I need the biaxial strain in the (11-20) plane at which NaTaN2 (R-3m) has a volume per atom of 11.463 Å³, with a tolerance of 0.020 Å³. To find it I ran PBEsol calculations in Quantum ESPRESSO at several settings. I can run the calculation at -2.4, -1.6, -0.8 and 0 % and at no other setting.

A first calculation at 0 % yields 11.768 Å³. It is known that stretching a crystal usually gives it more volume. The value I have is too high, so I stepped to -1.6 % on the appropriate side and obtained 11.450 Å³. This is close enough to the target of 11.463 Å³, and the search ends after two runs.